At which share of As replaced by Bi does the lattice parameter a of BaPd2As2 (P4/mmm) reach 4.58 Å, within 0.01 Å? This is determined by calculations with PBEsol in GPAW. Runs are possible only at the following settings: 0, 25, 50, 75 and 100 %.

A first run at 75 % gives 4.52 Å. Too low, but one run does not show which way to go. At 100 %, 4.58 Å is obtained. The result lies within the tolerance of the target, so the search was ended after two runs.